Here I look among 10 films that contain tungsten for one with a density of states near the Fermi level of 0.69 states/eV per atom within 0.02 states/eV per atom, calculating each candidate in turn with PBEsol in Quantum ESPRESSO. The table below shows the mean nearest-neighbour distance for every candidate, taken from earlier calculations.

```
candidate        crystal structure                    film  mean nearest-neighbour distance (Å)
TiW2(11-20)              CdI2 type                   6.7 Å                                 2.65
TaW2Mo(010)                      –  9 Å, Mo at the surface                                 2.68
Nb2W(001)                     Fmmm                   6.9 Å                                 2.73
WN(11-20)                 wurtzite                   7.2 Å                                 1.98
Ti2NbW3C6(010)                C2/m                   4.6 Å                                 2.09
AuW(110)                 CsCl type                  18.1 Å                                 2.74
W2MoSi6(001)                  Fmmm                  13.6 Å                                 2.54
W2MoN3(11-20)                P-6m2                   4.3 Å                                 2.08
NbWC2(110)                  P4/mmm                   8.8 Å                                 2.13
WMo2Si2Ge4(001)               C2/m                   6.2 Å                                 2.58
```

In earlier results for films that contain tungsten, the density of states near the Fermi level is mostly higher when the mean nearest-neighbour distance is larger. This tells me which candidate to try. I start with Nb2W(001), whose density of states near the Fermi level comes out as 0.98 states/eV per atom. To bring the value down I need a smaller mean nearest-neighbour distance, so I calculate W2MoSi6(001) (2.54 Å) and find 0.41 states/eV per atom. The straight line through the last two results crosses the target at a mean nearest-neighbour distance of about 2.63 Å. I therefore calculate TiW2(11-20) (2.65 Å), which gives 1.15 states/eV per atom. Linear estimate: a mean nearest-neighbour distance of about 2.58 Å. Among the remaining crystals WMo2Si2Ge4(001) is closest, with 2.58 Å, and I find 0.68 states/eV per atom. That matches the target of 0.69 states/eV per atom within the tolerance, so I stop here.